Identifying a crystal with the target band gap among crystals that contain sodium

We search 12 crystals that contain sodium for a band gap of 5.099 eV, within 0.200 eV, with one WC calculation in FLEUR MaX-R8.1 per candidate. Structural relaxation was carried out beforehand with PBE. For all candidates, the mean atomic mass is known beforehand and listed below.

| candidate | mean atomic mass (u) |
|---|---|
| Na2CuBr2Cl (P3m1) | 50.80 |
| Na3Li2Cl5 (C2/m) | 26.01 |
| NaInCuS3 (Imm2) | 49.59 |
| Cs2NaYF6 (Fm-3m) | 49.17 |
| NaLiIr2O4 (P2/m) | 59.80 |
| KNaNbSbO6 (F-43m) | 37.27 |
| CsKNa2Au4 (Pmmm) | 125.73 |
| Na5ICl4 (P4/mmm) | 38.36 |
| Na3Ag2Cl5 (C2/m) | 46.20 |
| NaPt2 (cubic Laves) | 137.72 |
| K2NaCl3 (I4/mmm) | 34.59 |
| Rb2NaBiCl6 (P4/mmm) | 61.56 |

Among crystals that contain sodium, a higher mean atomic mass has mostly gone with a smaller band gap in earlier results. The choice is guided by this.

The first candidate, NaLiIr2O4, gives 1.283 eV. Too low. The next candidate has a lower mean atomic mass: Na3Li2Cl5, at 26.01 u, gives 5.148 eV. This is the crystal sought, and the search ends.